The aim of this numerical experiment is to find, among 9 crystals of space group I4mm, one whose maximum zone-centre phonon frequency without LO shift is 238.4 cm⁻¹ within 20.0 cm⁻¹. The maximum zone-centre phonon frequency without LO shift is calculated with SevenNet-0+D3(BJ) in SevenNet 0.13.0, one candidate at a time. The starting point is the mean nearest-neighbour distance of the candidates, taken from earlier calculations and given in the following table.

```
candidate  mean nearest-neighbour distance (Å)
RbKMnF4                                   2.28
BaLaScO4                                  2.19
Hg2ICl                                    2.59
YAlGaN3                                   1.99
ZnSnO2                                    2.10
YAlInN3                                   2.11
Ca4SbAsO                                  2.59
YScAlN3                                   2.08
LaScPbO4                                  2.14
```

For crystals of space group I4mm, earlier results indicate that a larger mean nearest-neighbour distance mostly comes with a lower maximum zone-centre phonon frequency without LO shift, so the next candidate is picked accordingly.

As the first candidate we take YAlInN3. Its maximum zone-centre phonon frequency without LO shift comes out at 632.2 cm⁻¹. To bring the value down toward the target, a crystal with a larger mean nearest-neighbour distance is chosen next: Hg2ICl, at 2.59 Å, which gives 230.9 cm⁻¹. With this value inside the tolerance, the crystal sought has been found, and the search ends after two runs.